# Looking for the right mean nearest-neighbour distance among crystals that contain palladium

The search here runs through 12 crystals that contain palladium, looking for a mean nearest-neighbour distance of 2.68 Å within 0.02 Å. Each candidate is calculated in turn with PBE, using GPAW. The table below lists the mean atomic mass of each candidate, known beforehand.

```
candidate    structure  mean atomic mass (u)
LaPd2Sb2        P4/nmm                   119
LiPd2Sn        Heusler                    85
TiCoCuPd          P4mm                    69
Pd3Sn       Cu3Au type                   109
Pd3Ge       Cu3Au type                    98
PdBi         NiAs type                   158
FeCoPd2           Pmm2                    82
PdPb2           I4/mcm                   174
NiCuPdSn        Pmn2_1                    87
AuPd3       Cu3Au type                   129
BaPdO2          P4/mmm                    69
CoNiPd2Ge4          Pm                    78
```

Previous results offer a hint for crystals that contain palladium: where the mean atomic mass is higher, the mean nearest-neighbour distance is mostly larger too. A calculation for TiCoCuPd opens the search and yields 2.55 Å. Since the value is below the target, NiCuPdSn follows, its mean atomic mass of 87 u being higher. It returns 2.68 Å. This is the crystal the search was looking for, found after two runs.